## Search over share of Bi replaced by Sb for the lattice parameter c of BiBrO (P4/nmm)

For BiBrO (P4/nmm), the share of Bi replaced by Sb giving a lattice parameter c of 8.1936 Å, within 0.0008 Å, was sought. The runs used PBE+D3(BJ) in VASP. Runs were available for 0, 25, 50, 75 and 100 %, and only for these.

Starting at 75 %, the calculation returned 8.1953 Å.

A second run was made at 50 %, because the value was too high and one run did not show the direction. This run gave 8.1934 Å.

This was within the tolerance, and the search ended after two runs.

Exactly 8.1936 Å corresponded to about 52.6 %, by interpolation between the runs.